## Which strain along [010] under uniaxial stress gives ScAl5N6 (C2/m) the wanted transverse strain

We searched for the strain along [010] under uniaxial stress that gave ScAl5N6 (C2/m) a transverse strain of -0.36 %, within 0.04 %. The calculations used PET-OMat-S+D3(BJ) in UPET. The available settings were -2, -1, +1 and +2 %. No others could be used.

First we tried +1 %. That gave -0.18 %. The current value was too high. The next step followed from the fact that a crystal that is stretched in one direction usually shrinks across it. We chose +2 %. It gave -0.34 %. This was within the tolerance. The search stopped.